## Target mean nearest-neighbour distance of NbW (Cmmm) and the thickness of a film with (010) faces that yields it

Calculations with PBE in Quantum ESPRESSO 7.5 determine at which thickness of a film with (010) faces the mean nearest-neighbour distance of NbW (Cmmm) comes to 2.759 Å within 0.004 Å. The available settings are limited to 4.6, 9.1, 13.7 and 18.2 Å.

The first run, at 9.1 Å, gives 2.742 Å. This is too low, and a single run does not show which way to go, so we add a run at 13.7 Å. It gives 2.757 Å. The search therefore ends after two runs, since the result falls within the tolerance.